Question: which isotropic strain brings the minimum direct gap of SiO2 (P3_221) to 5.89 eV, within 0.01 eV? We use LDA calculations in the unnamed code to find out. Only the settings 0, +0.75, +1.5 and +3 % can be used for the runs.

At +0.75 %, the first run gives 6.07 eV. This is too high. One run does not show which way to go. So we make a second run at 0 %. It gives 6.12 eV. We draw a straight line through the last two results. It meets the target at about +3.45 %. We run at +3 %, the closest setting we have, and get 5.89 eV. This lies within the tolerance. The search took three runs.